# Dependence of the minimum direct gap of LiTaO3 (R3c) on biaxial strain in the (11-20) plane

The biaxial strain in the (11-20) plane at which LiTaO3 (R3c) attains a minimum direct gap of 3.753 eV, within 0.009 eV, is sought through calculations with PBEsol in VASP. Results are available solely for -2.4, -1.2, 0, +1.2 and +2.4 %.

Run one, at +2.4 %, gives 3.518 eV. A value below the target at the outermost setting leaves settings on one side only. The next, 0 %, yields 3.725 eV.

The last step went the right way but not far enough, so -1.2 % is next, giving 3.772 eV. The target of 3.753 eV falls between the results of the neighbouring settings -1.2 % and 0 %, and the search ends without a setting that meets it. Linear interpolation suggests about -0.7 %. Of the two, -1.2 % is closer, with 3.772 eV.